Among 9 films that contain sulfur, one with an electron affinity of 3.93 eV, within 0.03 eV, is wanted. Calculations with PBEsol+D3(BJ) in SIESTA treat one candidate at a time. A separate relaxation with PBE supplied the crystal structures.

The following table gives the band gap of the candidates. The values come from earlier calculations.

| candidate | crystal structure | film | band gap (eV) |
|---|---|---|---|
| BaAg2SnS4(001) | I222 | 8.3 Å | 1.4 |
| MgZn3Se2S2(11-20) | P3m1 | 6.0 Å | 2.6 |
| Mg2SeS(11-20) | R3m | 10.3 Å | 2.8 |
| In2SeS2(100) | C2 | 9.9 Å | 0.9 |
| Zn3Se2S(11-20) | P3m1 | 8.0 Å | 2.2 |
| Zn3HgS4(010) | Cm | 5.9 Å | 2.4 |
| Zn5TeSeS3(100) | Imm2 | 8.0 Å | 1.6 |
| LaSO(110) | Cmce | 10.9 Å | 1.8 |
| ZnS(11-20) | R3m | 5.8 Å | 3.0 |

Among films that contain sulfur, a larger band gap has in earlier results mostly gone together with a smaller electron affinity. The search draws on this tendency.

1. A first calculation for Zn3Se2S(11-20) gives an electron affinity of 3.74 eV.
2. Too low a result points to a crystal with a smaller band gap. The choice is LaSO(110), with 1.8 eV. It yields 1.70 eV.
3. For LaSO(110), the value moved the wrong way. So the band gap does not decide the matter alone. The search proceeds. The next candidate, In2SeS2(100), has a smaller band gap of 0.9 eV, since the last result was too low. It gives 5.02 eV.
4. By a linear estimate from the last two results, the target corresponds to a band gap near 1.2 eV. The closest remaining candidate is BaAg2SnS4(001) (1.4 eV), which yields 3.95 eV.

The result falls within the tolerance around the target. This crystal is therefore the one looked for, found after four runs.